# Finding a crystal with a chosen mean nearest-neighbour distance among crystals that contain gold

To find which of 11 crystals that contain gold has a mean nearest-neighbour distance of 2.62 Å within 0.02 Å, candidates are calculated one at a time with PET-OMAD-S in UPET.

The table below gives the mean atomic mass of every candidate, which is known in advance.

```
candidate	structure	mean atomic mass (u)
Cd2AuSn	F-43m	135.1
InAu	NiAs type	155.9
SrAu5	P6/mmm	178.7
Cu3AuSn4	P2/m	107.8
Na4Au2TeC	Amm2	78.2
Cd3Ni3Au2	Pmmm	113.4
Au2Cl3	R-3c	100.1
LuAuSn	P6_3mc	163.5
MgScAu2	Heusler	115.8
AuCl	I4_1/amd	116.2
NaAu5	P6/mmm	168.0
```

The choice is guided by a trend seen in earlier results for crystals that contain gold: those with a higher mean atomic mass mostly show a larger mean nearest-neighbour distance.

1. The first candidate is Au2Cl3, with a mean nearest-neighbour distance of 2.59 Å.
2. Since the value is too low, the search turns to a higher mean atomic mass, choosing Cu3AuSn4 (107.8 u). It gives 2.61 Å.

This is the crystal the search was looking for, found after two runs.